The task is to find a crystal with an elastic constant C11 of 47 GPa among 9 crystals of space group R-3m. A result within 10 GPa counts. We run PET-MAD-S 1.6 in UPET 0.3.1, one candidate at a time.

Earlier calculations give the mean nearest-neighbour distance of each candidate. They are listed below.

```
candidate,mean nearest-neighbour distance (Å)
CsRbCl2,3.365
NbMo3,2.762
NaInH4,2.047
LuAgS2,2.718
CsRbBr2,3.526
AgSn2As2,2.750
Zr4HfN5,2.280
Ga2CS,2.277
CsRbF2,2.878
```

Here a rule from crystals of space group R-3m helps. As the mean nearest-neighbour distance goes up, the elastic constant C11 mostly goes down in these crystals. We choose accordingly. Our first calculation is for CsRbCl2. It gives 25 GPa. With the result below the target, the search moved to CsRbF2, whose mean nearest-neighbour distance is smaller at 2.878 Å, and obtained 43 GPa. That is our crystal. In total we made two runs.